Which biaxial strain in the (10-10) plane brings the band gap of SiPbF6 (R-3) to 7.313 eV within 0.004 eV? Runs with HSE06@PBE in GPAW answer this. All crystal structures had been relaxed with LDA before these calculations. The available settings are -1, -0.5, 0, +0.5 and +1 %. No other settings can be run.

A first calculation at 0 % returns 7.248 eV. This is too low. One run does not show which way to go, so we try -1 %. It gives 7.204 eV. A linear estimate from the last two runs points to about +1.48 %. We run the nearest setting, +1 %, and get 7.321 eV. The results at 0 % and +1 % bracket the target. The run at +0.5 %, in between, gives 7.312 eV. The result meets the tolerance. We stop here.

The table below lists all runs in the order they were made.

| strain (%) | band gap (eV) |
|---|---|
| 0 | 7.248 |
| -1 | 7.204 |
| 1 | 7.321 |
| 0.5 | 7.312 |